Calculations with r2SCAN, run in VASP 6.6.1, are used here to find the share of Si replaced by C that brings the lattice parameter a of Si (C2/m) to 13.8901 Å within 0.2000 Å. Here the choice is restricted: a run can be set up at 0, 12.5, 50, 75 and 100 %, but nowhere else.

The first run, at 100 %, gives 9.1697 Å. A shortfall at the very edge of the range tells us where not to look. The search therefore continues on the one remaining side with 75 %, which returns 10.0170 Å.

The direction was right but the distance was not, so 12.5 % comes next, with a result of 12.8255 Å. Closer, but not close enough. Pushing on to 0 % gives 13.8328 Å. With that, the target of 13.8901 Å is met within the tolerance after four runs.